Searching among crystals that contain lithium for a target density of states near the Fermi level

Which of 10 crystals that contain lithium has a density of states near the Fermi level of 0.399 states/eV per atom, to within 0.009 states/eV per atom? To answer this, the density of states near the Fermi level is calculated with AM05 in Quantum ESPRESSO 7.5 for one candidate at a time.

The mean atomic mass of each candidate, already known, is listed in the following table.

```
candidate   structure  mean atomic mass (u)
LiInO          P4/mmm                 45.92
Li3Si      Cu3Au type                 12.23
Li2MnCoP2       P-4m2                 31.62
Li2AlPd         F-43m                 36.82
Li2InSn       Heusler                 61.85
LiInSe         P4/mmm                 66.91
LiAg        CsCl type                 57.41
LiPt        CsCl type                101.01
Li2AlPt         F-43m                 58.99
Li2HfCoP2       P-4m2                 52.21
```

The choice is guided by a trend in earlier results for crystals that contain lithium: those with a higher mean atomic mass mostly show a lower density of states near the Fermi level.

The first calculation, for LiPt, gives a density of states near the Fermi level of 0.335 states/eV per atom. Being too low, this value points to a crystal with a lower mean atomic mass. LiInSe, with 66.91 u, is calculated next and gives 0.334 states/eV per atom. Contrary to the rule of thumb, the calculation for LiInSe moves the result away from the target, so factors other than the mean atomic mass must play a part. The search continues. Being too low, this value points to a crystal with a lower mean atomic mass. Li2HfCoP2, with 52.21 u, is calculated next and gives 0.393 states/eV per atom. The result matches the target of 0.399 states/eV per atom, so this crystal is the one sought.